Search among crystals that contain palladium for a target maximum zone-centre phonon frequency without LO shift

Among 10 crystals that contain palladium, we look for one with a maximum zone-centre phonon frequency without LO shift of 148 cm⁻¹ within 20 cm⁻¹. The maximum zone-centre phonon frequency without LO shift is calculated for one candidate at a time with PBE in VASP. For all candidates, the mean atomic mass is known in advance, as listed below.

```
candidate,structure,mean atomic mass (u)
PdMoGe,P4/nmm,92
Ni3Pd,Pmmm,71
CaPd2P2,I4/mmm,63
LaAl3Pd,I4mm,65
PdSi,P4/nmm,67
PdPb2O3,Immm,95
LaPd3,Cu3Au type,115
Ga2AuPd,Heusler,111
Pd3Sn,Cu3Au type,109
PdO,P4_2/mmc,61
```

For crystals that contain palladium, earlier results link the mean atomic mass to the maximum zone-centre phonon frequency without LO shift. Those with a higher mean atomic mass mostly have a lower maximum zone-centre phonon frequency without LO shift. The search makes use of this trend.

1. The first calculation, for CaPd2P2, gives 430 cm⁻¹.
2. This result is too high, so the next candidate should have a higher mean atomic mass. It is Pd3Sn, with a mean atomic mass of 109 u, and gives 190 cm⁻¹.
3. The result is above the target. A higher mean atomic mass is chosen next: LaPd3, with 115 u, which gives 147 cm⁻¹.

This crystal meets the target within the tolerance. The search is complete.